**Biaxial strain in the (001) plane as a handle on the minimum direct gap of Mg2HgTe2Se (I-4m2)**

At which biaxial strain in the (001) plane does the minimum direct gap of Mg2HgTe2Se (I-4m2) reach 0.899 eV, to within 0.002 eV? We answer this with PBE calculations in SIESTA. Only the settings 0, +1.2, +2.4 and +3.6 % are available for runs.

We start at 0 % and obtain 0.905 eV.

An extreme setting was used first, and the result was too high. The remaining candidates all lie on one side of it. Next is +1.2 %, with a result of 0.903 eV.

A straight line through the two latest results hits the target at about +3.6 %. The closest setting is +3.6 %, with a result of 0.822 eV.

With the target between the results at +1.2 % and +3.6 %, we choose +2.4 % next and obtain 0.899 eV.

This is within the tolerance, so the search ends here.